I wanted to find, among 8 crystals of two elements, one with a band gap of 3.331 eV give or take 0.100 eV. Each candidate was calculated in turn with BEEF-vdW in VASP 6.6.1. For the structures I used HSE06 relaxations done in advance, with a different method from the one used here. The mean atomic mass is already known for every candidate, as listed below.

```
candidate  structure  mean atomic mass (u)
TiO2        P6_3/mmc                  26.6
SiN2            Pa-3                  18.7
GeC           P6_3mc                  42.3
In2S3           R-3c                  65.2
SiC           P6_3mc                  20.0
SnO2            Pbcn                  50.2
Mg3N2           R-3c                  20.2
SiO2        P6_3/mmc                  20.0
```

I chose the next candidate using a trend from earlier results: for crystals of two elements, a higher mean atomic mass mostly means a smaller band gap.

First I calculated In2S3 and got 0.589 eV. To bring the value up, GeC is chosen for its lower mean atomic mass (42.3 u). Result: 2.325 eV. A straight line through the last two results puts the target at a mean atomic mass of about 29.0 u. Of the candidates left, TiO2 comes nearest with 26.6 u, and it gives 3.381 eV. So this crystal is the answer, after three runs.